Which of 10 crystals of two elements has a Drude plasma energy of 8.728 eV, within 0.100 eV? This was determined by calculating the Drude plasma energy of one candidate at a time in VASP with vdW-DF-cx.

For each candidate, Fermi velocity is already known from earlier calculations and is listed here:

| candidate | structure | mean Fermi velocity (×10⁵ m/s) |
|---|---|---|
| AlCo | CsCl type | 3.184 |
| AlNi | CsCl type | 7.097 |
| VB2 | P6/mmm | 4.864 |
| TaMo | CsCl type | 7.969 |
| TiMo | CsCl type | 4.206 |
| AlRh | CsCl type | 5.175 |
| AlRu | CsCl type | 5.644 |
| NbMo | CsCl type | 8.478 |
| GaRu | CsCl type | 4.897 |
| MgAu | CsCl type | 13.057 |

The choice was guided by a trend seen in earlier results for crystals of two elements: a higher Fermi velocity mostly comes with a higher Drude plasma energy.

The search begins with AlRu. Its Drude plasma energy comes out as 7.803 eV.

The value is too low. A candidate with a higher Fermi velocity, AlNi at 7.097 ×10⁵ m/s, was calculated next and yields 7.257 eV.

The result for AlNi moved away from the target, against the rule of thumb, so Fermi velocity is evidently not all that matters. The search is continued. As the result is below the target, NbMo was chosen next for its higher Fermi velocity (8.478 ×10⁵ m/s). This gives 8.429 eV.

This is too low, so a crystal with a higher Fermi velocity is taken next: MgAu, with a Fermi velocity of 13.057 ×10⁵ m/s. It gives 8.793 eV.

With the target of 8.728 eV matched within tolerance, the search ends at this crystal after four runs.